We look for a crystal with a density of 2.79 g/cm³, give or take 0.10 g/cm³, among 9 crystals of three elements. The density is computed for one candidate after another, with WC in GPAW. We already have the mean atomic mass for all candidates, as listed below.

<table>
<tr><th>candidate</th><th>structure</th><th>mean atomic mass (u)</th></tr>
<tr><td>LaZnAl</td><td>P-6m2</td><td>77</td></tr>
<tr><td>Cd2SnS3</td><td>P-3m1</td><td>73</td></tr>
<tr><td>Li2AgSb</td><td>Cmcm</td><td>61</td></tr>
<tr><td>Rb2SnBr6</td><td>Fm-3m</td><td>85</td></tr>
<tr><td>ScBN2</td><td>P3m1</td><td>21</td></tr>
<tr><td>WMoGe4</td><td>P4/mmm</td><td>95</td></tr>
<tr><td>AlGa2P3</td><td>I-4m2</td><td>43</td></tr>
<tr><td>ZnCd2F6</td><td>P-3m1</td><td>45</td></tr>
<tr><td>CaCO3</td><td>R-3c</td><td>20</td></tr>
</table>

Earlier results for crystals of three elements show that those with a higher mean atomic mass mostly have a higher density, which helps choose where to look next.

We start with ZnCd2F6, which gives a density of 6.17 g/cm³. The value lies above the target, and CaCO3, whose mean atomic mass of 20 u is lower, is tried next. The result is 2.73 g/cm³. This crystal meets the requirement, which finishes the search after two runs.